Search among films that contain gallium for a given band gap

We search 12 films that contain gallium for a band gap of 1.149 eV, within 0.060 eV. One candidate is calculated at a time, with PBE in the unnamed plane-wave code. Earlier calculations give the mean nearest-neighbour distance of every candidate. The values are listed below.

```
candidate,crystal structure,film,mean nearest-neighbour distance (Å)
GaInAs2(11-20),R3m,8.4 Å,2.5217
Al2Ga2AsN3(010),Cm,5.1 Å,1.9420
LaGa2Ni(100),Cmmm,4.3 Å,2.5275
GaSb(110),zinc blende,8.8 Å,2.6774
GaAlAs2(100),Pmn2_1,8.1 Å,2.4608
SrZrGa2Ag2(100),Imm2,8.6 Å,2.7391
GaAs(10-10),wurtzite,14.0 Å,2.4586
AlGa4InN6(010),Cm,14.7 Å,1.9318
ZrGa3(100),I4/mmm,6.0 Å,2.7403
Mn2AlGa(110),Pmmm,8.7 Å,2.6147
GaInO3(0001),R-3,14.3 Å,2.0085
YTaGa6(100),I4mm,10.0 Å,2.7865
```

The search relies on a rule for films that contain gallium. From earlier results, those with a larger mean nearest-neighbour distance mostly show a smaller band gap. The first candidate is GaInO3(0001). Its band gap comes out as 1.583 eV. Too high. We pick a candidate with a larger mean nearest-neighbour distance, GaAlAs2(100) (2.4608 Å). The result is 1.125 eV. The search is complete. This is the crystal it was looking for.